## Searching crystals that contain tantalum for a target formation energy

In this example we had 11 crystals that contain tantalum and wanted to find one with a formation energy of −0.564 eV/atom, within 0.030 eV/atom. We calculated the formation energy with r2SCAN+SOC in the unnamed code, one candidate at a time. We began by looking up the volume per atom of each candidate, which earlier calculations had already provided. These values are collected here.

| candidate | structure | volume per atom (Å³) |
|---|---|---|
| Ta4NbC4 | I4/m | 12.1 |
| ZrTa2MoSi2 | Fmm2 | 16.3 |
| Ta2V2CN | P3m1 | 12.2 |
| Ta3NbSi2 | Fmm2 | 16.1 |
| Ta4Al3 | P6/mmm | 16.5 |
| TaNb2W5 | I4/mmm | 16.6 |
| Hf6Ta | I4/mmm | 21.8 |
| TiTa3C4 | Pmmm | 10.9 |
| Zr2TaGe2 | P4/mbm | 18.4 |
| Ta2GaC | R3m | 14.1 |
| Ta2GaMo | Heusler | 16.5 |

From earlier results we knew that, for crystals that contain tantalum, the formation energy mostly rose with the volume per atom. So when we needed a higher formation energy, we looked at candidates with a larger volume per atom.

Our first calculation was for Ta2V2CN, which gave −0.786 eV/atom. We were below the target. Following the rule of thumb, we tried Ta2GaC, whose volume per atom of 14.1 Å³ is larger. The result was −0.607 eV/atom. Since the value was too low, the next candidate needed a larger volume per atom. We took Ta3NbSi2 (16.1 Å³), which gave −0.627 eV/atom. The calculation for Ta3NbSi2 moved away from the target. This went against the rule of thumb, so the volume per atom did not tell the whole story. The search continued. Since the value was too low, the next candidate needed a larger volume per atom. We took TaNb2W5 (16.6 Å³), which gave −0.061 eV/atom. The result was above the target. We therefore picked ZrTa2MoSi2, with a smaller volume per atom of 16.3 Å³, and got −0.560 eV/atom. This crystal met the target of −0.564 eV/atom within the tolerance, so we stopped.